Which of the films with (100) faces has the wanted minimum direct gap

Search over 11 films with (100) faces. Target minimum direct gap: 2.796 eV within 0.100 eV. Each candidate is a separate r2SCAN+D3(BJ)-ATM calculation in the unnamed plane-wave code.

Earlier calculations give the mean nearest-neighbour distance for every candidate. These values are listed here.

\begin{tabular}{lrrr}
\hline
candidate & crystal structure & film & mean nearest-neighbour distance (Å) \\
\hline
Al2GaInN4(100) & I-4 & 4.6 Å & 1.80 \\
Li2MgZrO4(100) & I-4m2 & 10.5 Å & 2.06 \\
Sr2ZrTiO6(100) & I4/m & 5.6 Å & 2.01 \\
Ag2S3(100) & Fdd2 & 12.0 Å & 2.22 \\
In2AgAsSe2(100) & I-4m2 & 4.3 Å & 2.54 \\
Ba2ZrO4(100) & I4/mmm & 8.3 Å & 2.22 \\
SrCu2S2(100) & I4/mmm & 11.2 Å & 2.40 \\
Ag3AsS4(100) & Pmn2\_1 & 11.6 Å & 2.30 \\
GaCuS2(100) & Pmn2\_1 & 7.5 Å & 2.22 \\
SrTiO3(100) & I4/mcm & 8.3 Å & 1.99 \\
Mg2ZnCd2S5(100) & Imm2 & 8.0 Å & 2.39 \\
\hline
\end{tabular}

Earlier results for films with (100) faces show a trend. Those with a larger mean nearest-neighbour distance mostly have a smaller minimum direct gap. This guides the choice of the next candidate. Ag2S3(100) is calculated first. It gives 1.237 eV. That is too low. Next comes a crystal with a smaller mean nearest-neighbour distance: SrTiO3(100), at 1.99 Å. It gives 2.848 eV. This is the crystal the search was for. The search ends.